## Identification of a crystal with a given lattice parameter a among crystals of space group R3 that contain oxygen

Calculations with RPBE in SIESTA 5.4.2 are made, one candidate after another, to find which of 16 crystals of space group R3 that contain oxygen reaches a lattice parameter a of 5.0167 Å within 0.0300 Å.

The mean atomic mass is already known for each candidate and is listed below:

| candidate | mean atomic mass (u) |
|---|---|
| LaYSc2O6 | 41.37 |
| Sc2AlGaO6 | 28.26 |
| AlGaIn2O6 | 42.23 |
| Sc3AlO6 | 25.78 |
| YScO3 | 36.37 |
| Na2TaNbO6 | 41.58 |
| LaSc3O6 | 36.98 |
| Al2GaInO6 | 33.45 |
| Al3InO6 | 29.18 |
| Sc2AlInO6 | 32.77 |
| Mg2TiSiO6 | 22.06 |
| LaSc2AlO6 | 35.18 |
| KNaNb2O6 | 34.39 |
| HfTiNi2O6 | 43.97 |
| HfNi2SnO6 | 51.06 |
| TaNbAg2O6 | 58.56 |

Earlier results for crystals of space group R3 that contain oxygen show that those with a higher mean atomic mass mostly have a larger lattice parameter a. This guides the choice of candidates.

For Na2TaNbO6, the first candidate, the calculation yields 5.6113 Å. Being too high, this result points to a crystal with a lower mean atomic mass. The choice falls on Mg2TiSiO6 (22.06 u), which yields 5.0155 Å. Since this result is within the tolerance, the crystal in question is the one looked for.